The question is which share of Si replaced by As brings the lattice parameter a of PdRuSi4 (R-3m) to 4.0278 Å, with a tolerance of 0.0030 Å. It is answered with PBEsol calculations in VASP. Only the following settings can be computed: 0, 3.57, 6.25 and 25 %.

The first run, at 3.57 %, gives 4.0179 Å. Too low so far. To find out which way to go, a second run is made at 6.25 %, with the result 4.0262 Å. The result lies close enough to the target of 4.0278 Å, so no further run is needed.